Our question concerns AlGa3In2N6 (Pm): which biaxial strain in the (001) plane yields a mean nearest-neighbour distance of 1.9669 Å within 0.0009 Å? We proceed by running PBE calculations in VASP. Since calculations could be done at -1.5, -0.75, 0, +0.75 and +1.5 % only, the question must be answered among these values.

At 0 %, the starting point, the result is 1.9779 Å. Because stretching a crystal usually moves its atoms apart and the current value is too high, the search moves to -0.75 %. The result there is 1.9729 Å.

Drawing a straight line through the last two results, we expect the target near -1.65 %. We therefore run at -1.5 %, the closest available setting, and obtain 1.9675 Å. This lies within the tolerance, so 1.9669 Å counts as reached after three runs in total.